### Screening crystals that contain germanium for a chosen minimum direct gap

Our task is to find, among 9 crystals that contain germanium, a crystal whose minimum direct gap equals 3.2 eV within 0.1 eV. Calculations with WC in SIESTA are carried out for one candidate at a time.

The known values of the mean atomic mass for the candidates are given in the following table.

```
candidate              mean atomic mass (u)
Zr2GeSnO8 (Cmm2)                      41.81
ZnGeN2 (Pna2_1)                       41.51
Ge3Se2O4 (C2)                         48.87
GeO2 (P6_322)                         34.88
GeSe2 (P3_121)                        76.86
KNaGeAs2 (Ima2)                       56.91
In2SiGeO7 (Cm)                        40.21
ZnCu2GeSe2S2 (Pmn2_1)                 60.90
TiGe2O6 (C2)                          32.12
```

Among crystals that contain germanium, a higher mean atomic mass has mostly gone together with a smaller minimum direct gap in earlier results. We use this tendency to choose among the candidates.

1. Starting with ZnCu2GeSe2S2, we obtain 0.3 eV.
2. The result falls short of the target. We therefore turn to TiGe2O6, whose mean atomic mass is lower at 32.12 u, and obtain 4.0 eV.
3. Joining the last two results by a straight line, we expect the target at a mean atomic mass of roughly 38.34 u. Among the candidates left, In2SiGeO7 (40.21 u) is nearest, and its result is 2.4 eV.
4. The last two results suggest, on a straight line, a mean atomic mass of about 36.16 u. We therefore calculate GeO2, whose mean atomic mass of 34.88 u is the closest remaining, and obtain 3.2 eV.

This crystal is therefore the one sought, and the search ends here.